Biaxial strain in the (0001) plane as a handle on the band gap of NaLiNb2O6 (R3)

The question here is which biaxial strain in the (0001) plane brings the band gap of NaLiNb2O6 (R3) to 4.052 eV, with a tolerance of 0.004 eV. The runs were done with PBE in VASP. Runs are possible only at the following settings: -1.6, -0.8, 0, +0.8 and +1.6 %.

We start at 0 % and obtain 4.017 eV. Too low so far, and with one point the direction is unknown. The run at −1.6 % gives 4.051 eV. That is close enough to the target of 4.052 eV, and the search stops.